For MgZnO2 (Cm), the biaxial strain in the (001) plane is sought at which the in-plane stress equals 1.472 GPa within a tolerance of 0.300 GPa. The calculations are done with PET-OMat-S in UPET 0.3.1. Calculations can be carried out only at the following settings: -1.6, -0.8, +0.8 and +1.6 %.

The initial calculation at -0.8 % yields -1.449 GPa.

The current value is too low. It is known that more stretching needs more tensile stress, so the search continues with +0.8 %, which yields 1.448 GPa. The target is thus met within the tolerance, and the search concludes after two runs.